Worked example: choosing from crystals that contain silicon by effective electron mass

The task is to find, among 15 crystals that contain silicon, a crystal whose effective electron mass is 0.622 mₑ within 0.020 mₑ. Each candidate is calculated in turn with PBEsol, using GPAW. The table below gives the minimum direct gap of each candidate, taken from earlier calculations.

```
candidate,structure,minimum direct gap (eV)
Zn4SiSnO8,I-4,1.8
TiSi4C5,P3m1,1.5
SiCO4,F-43m,5.8
SiGe3O8,R-3,1.6
Si3N4,P6_3/m,4.4
Si2N2O,Imm2,4.8
SiSe2,P6_222,0.9
Si2Se3S,C2,2.4
Mg2SiSnAs4,I-4,1.0
Hf4SiGeSn2O16,P-4m2,3.3
HfTi2SiO8,Pmm2,2.0
Cd4SiS6,Cc,1.4
Si3CO8,C2,5.8
MgSiSb2,Pna2_1,1.0
SiC,wurtzite,3.8
```

Previous results for crystals that contain silicon suggest that a larger minimum direct gap generally accompanies a larger effective electron mass. The choice of candidate is guided by this.

Take SiC first. Its calculated effective electron mass is 0.353 mₑ. Since the value is too low, we choose SiCO4, with a larger minimum direct gap of 5.8 eV, and obtain 0.630 mₑ. That matches the target of 0.622 mₑ, so this crystal is the one sought.